Screening films that contain lithium for a target electron affinity

PBE calculations in VASP 6.6.1, one candidate at a time, are used to find which of 13 films that contain lithium reaches an electron affinity of 2.254 eV within 0.100 eV.

Each candidate's band gap, taken from earlier calculations, is listed in the table.

\begin{tabular}{lrrr}
\hline
candidate & crystal structure & film & band gap (eV) \\
\hline
LiF(110) & rock salt & 12.9 Å & 6.105 \\
Li2O(311) & antifluorite & 12.6 Å & 2.686 \\
Li2CrO3(001) & C2/c & 4.7 Å & 0.721 \\
Li2HfN2(10-11) & P-3m1 & 10.0 Å & 1.169 \\
LiP5(100) & Pna2\_1 & 5.3 Å & 0.671 \\
Li5Ga5Te8S2(11-20) & – & 11 Å, S at the surface & 0.768 \\
Li2CO3(001) & C2/c & 11.5 Å & 5.012 \\
SrLiSbS3(010) & P2\_1/c & 12.4 Å & 1.047 \\
LiC(100) & Immm & 10.9 Å & 3.229 \\
LiZnSb(10-10) & P6\_3mc & 7.7 Å & 0.252 \\
LiHF2(11-20) & R-3m & 9.1 Å & 7.472 \\
LiAlO2(001) & P4\_12\_12 & 7.9 Å & 3.730 \\
LiCuO(110) & I4/mmm & 6.0 Å & 1.711 \\
\hline
\end{tabular}

Earlier results show that films that contain lithium with a larger band gap mostly have a smaller electron affinity. The selection follows this trend.

1. We start with Li2O(311), whose electron affinity comes out as 1.542 eV.
2. Too low. A smaller band gap is needed, so SrLiSbS3(010) (band gap 1.047 eV) is calculated, giving 3.797 eV.
3. The linear estimate is a band gap of about 2.168 eV. LiCuO(110), whose band gap is 1.711 eV, comes nearest and gives 2.296 eV.

This crystal is the one sought, and the search ends.